## Screening crystals that contain iron for a target maximum zone-centre phonon frequency without LO shift

You want to know which of 13 crystals that contain iron comes to a maximum zone-centre phonon frequency without LO shift of 578.8 cm⁻¹, give or take 50.0 cm⁻¹. I work through them one at a time with PBE in VASP 6.6.1.

From earlier calculations, the candidates have the following values of volume per atom.

```
candidate,structure,volume per atom (Å³)
Fe3Sn,Fm-3m,13.616
FeSbAs,Pmn2_1,17.695
MnFePd2,P4/mmm,14.451
CrFeO3,R-3,10.020
FeNi6Pt,Fm-3m,11.707
FeCoNi,I4mm,11.191
FePb2H6,Fm-3m,11.284
Fe2NiRu,P4/mmm,12.328
LiFeF4,Cmmm,11.429
VAlFe2,Heusler,11.582
Ca2FeH6,Fm-3m,9.620
Fe3Ge,Cu3Au type,12.030
FePd,P4/mmm,13.832
```

I let earlier results for crystals that contain iron guide the choice. In those, the maximum zone-centre phonon frequency without LO shift is mostly lower where the volume per atom is larger.

The first candidate is FePd, with a maximum zone-centre phonon frequency without LO shift of 234.0 cm⁻¹. Too low, so I move to a smaller volume per atom. Fe2NiRu has 12.328 Å³ and comes out at 236.4 cm⁻¹. Since the result lies below the target, I pick FeCoNi, whose volume per atom is smaller at 11.191 Å³. It gives 257.4 cm⁻¹. The value is too low. Next is CrFeO3, with a smaller volume per atom of 10.020 Å³, and it gives 602.3 cm⁻¹. That is within the tolerance, so this is the crystal the search was for.